## Screening crystals with the cubic perovskite structure for a chosen lattice parameter a

The question is which of 12 crystals with the cubic perovskite structure has a lattice parameter a of 5.9531 Å within 0.0800 Å. To answer it, we calculate the lattice parameter a with MS2 in VASP 6.6.1, taking the candidates one by one.

The mean atomic mass of each candidate is known beforehand and is listed below.

```
candidate,mean atomic mass (u)
CsSnCl3,71.59
BaWO3,73.83
SnPbO3,74.78
BaSnO3,60.81
YAlO3,32.78
NaSbO3,38.55
CsCdCl3,70.33
AlInO3,37.96
CsCdI3,125.20
HfPbO3,86.74
NaTaO3,50.39
BaPbO3,78.51
```

Among crystals with the cubic perovskite structure, a higher mean atomic mass has mostly gone together with a larger lattice parameter a in earlier results. We use this trend to decide which candidate to try next.

For the first candidate, CsCdCl3, the lattice parameter a comes to 5.2664 Å. As the last result is too low, we pick HfPbO3, whose mean atomic mass of 86.74 u is higher, and find 4.1007 Å. Contrary to the rule of thumb, HfPbO3 took us further from the target, which shows that the mean atomic mass does not decide everything. The search goes on. Since the value is too low, the search turns to a higher mean atomic mass, choosing CsCdI3 (125.20 u). It gives 5.9572 Å. With this result inside the tolerance, we have found the crystal we were looking for.